Sought is the pressure at which LiInO (C2/m) has a mean nearest-neighbour distance of 2.02 Å (within 0.01 Å). Calculations with r2SCAN in VASP are used for this. No settings other than 0, 2, 4 and 8 GPa are accessible for the runs.

First, 4 GPa is tried. This gives 1.97 Å.

Because pressure usually brings the atoms closer together, a value that is too low indicates on which side the next setting should lie. The setting 0 GPa was taken and yielded 2.02 Å.

The target of 2.02 Å is reached within the tolerance. No further settings were tried.